### Screening crystals that contain gallium for a target formation energy

This search covers 10 crystals that contain gallium, and the aim is a formation energy of -0.3595 eV/atom within 0.0700 eV/atom. Candidates are calculated one by one with PBEsol in the unnamed plane-wave code.

Each candidate's volume per atom, known from earlier calculations, appears in the following table.

```
candidate       structure  volume per atom (Å³)
GaInAg2TeSe3           P1                  27.1
Y2AlGaN4              R3m                  11.6
MnGa2O4            spinel                  10.7
TiGa2InSb4           Pmm2                  30.6
Ga4In4Bi3SbAs4        R3m                  29.5
La2GaInO6              R3                  13.9
BaTiGa4            P6/mmm                  20.9
Ga3B2Sb5              R3m                  24.0
TaGaCu4O8           I-4m2                  11.5
Mg6GaSb              Pmm2                  21.6
```

Guiding the choice is a trend seen in earlier results for crystals that contain gallium, where a larger volume per atom mostly goes with a higher formation energy.

The first candidate is Mg6GaSb, with a formation energy of -0.0897 eV/atom. Since the result is above the target, the next candidate has a smaller volume per atom. The choice is BaTiGa4 (20.9 Å³), which gives -0.3356 eV/atom. That value lies close enough to -0.3595 eV/atom, and this crystal ends the search after two runs.